## Screening crystals that contain sodium for a target band gap

Among 13 crystals that contain sodium, the one with a band gap of 6.1 eV, within 0.3 eV, was sought by calculating one candidate after another with PBE+D4 in CP2K 2026.2. Each structure entered these calculations after a prior relaxation with PBEsol. The mean atomic mass, already known for each candidate, is listed in the following table.

| candidate | structure | mean atomic mass (u) |
|---|---|---|
| K2NaGaCl6 | Fm-3m | 38.36 |
| Na2S | Pnma | 26.01 |
| Na3As2PCl2 | Fmm2 | 40.09 |
| Na3As2PBr2 | Fmm2 | 51.20 |
| NaCuH2O2 | Pm | 20.09 |
| Na3LiF4 | Pm-3m | 18.99 |
| Na3As2PI2 | Fmm2 | 62.95 |
| NaLi2F3 | P2/m | 15.64 |
| NaAuH2O2 | Pm | 42.33 |
| NaAuCl2 | Amm2 | 72.72 |
| NaLiCl2 | Amm2 | 25.21 |
| RbNaLi2O2 | Pmn2_1 | 25.72 |
| NaF | rock salt | 20.99 |

For crystals that contain sodium, previous results indicate that the band gap is mostly smaller when the mean atomic mass is higher, and the search made use of this.

1. The first candidate is RbNaLi2O2, whose band gap comes out as 1.7 eV.
2. Since the result lies below the target, the next candidate has a lower mean atomic mass. It is NaLi2F3, at 15.64 u, and it gives 7.6 eV.
3. Drawing a straight line through the last two points gives a mean atomic mass of roughly 18.20 u for the target, and the nearest remaining candidate, Na3LiF4 (18.99 u), yields 6.7 eV.
4. Since the result lies above the target, the next candidate has a higher mean atomic mass. It is NaF, at 20.99 u, and it gives 6.3 eV.

That matches 6.1 eV within the tolerance, so this crystal is the one being looked for.